Target mean nearest-neighbour distance for ZrHfCl6 (P-31m): a scan over share of Cl replaced by Br

The aim is to find the share of Cl replaced by Br at which the mean nearest-neighbour distance of ZrHfCl6 (P-31m) reaches 2.595 Å, within 0.005 Å. Calculations with rev-vdW-DF2 in VASP answer this. Runs were possible only at the settings 0, 16.7, 66.7 and 83.3 %.

The first run, at 16.7 %, gives 2.536 Å. The result is below the target. With only one point, the direction is unknown. A run at 66.7 % gives 2.596 Å. The tolerance is met, and the search stops after two runs. An interpolation between the runs places an exact value of 2.595 Å near 65.9 %.